Among 11 crystals that contain phosphorus, the aim was an effective electron mass of 0.214 mₑ to within 0.020 mₑ. Each candidate was calculated in turn with PBE in GPAW. Structural relaxation had been done separately, with PBEsol.

The band gap of each candidate was known from earlier calculations:

```
candidate    structure  band gap (eV)
AlBSbP            P3m1           0.73
Ga4In2As3P3         P1           0.69
Ga5As3P2          Imm2           1.04
AlIn3P4           Amm2           1.14
KPH2SO3             Cm           4.76
AlGa2As2P        I-4m2           1.39
Si2AsP3O14          P1           3.85
In4AsP3           Amm2           0.36
MgGeP2           I-42d           1.43
Al7GaAs6P2        Imm2           1.26
ScAlP2           P-4m2           1.00
```

The choice was guided by earlier results for crystals that contain phosphorus: a larger band gap mostly went with a larger effective electron mass.

1. First, Si2AsP3O14 was calculated and gave 0.742 mₑ.
2. The result was above the target, so Ga4In2As3P3 came next, at a smaller band gap of 0.69 eV. It gave 0.055 mₑ.
3. A linear estimate from the last two results gave a band gap of about 1.42 eV. The closest remaining candidate was MgGeP2 (1.43 eV), which gave 0.362 mₑ.
4. Following a straight line through the last two points to a band gap of about 1.07 eV, we chose Ga5As3P2 (1.04 eV). The result was 0.065 mₑ.
5. From a straight line through the two latest results, the target lay near a band gap of 1.24 eV. We took Al7GaAs6P2, at 1.26 eV, and obtained 0.207 mₑ.

This was the crystal the search had been looking for, found after five runs.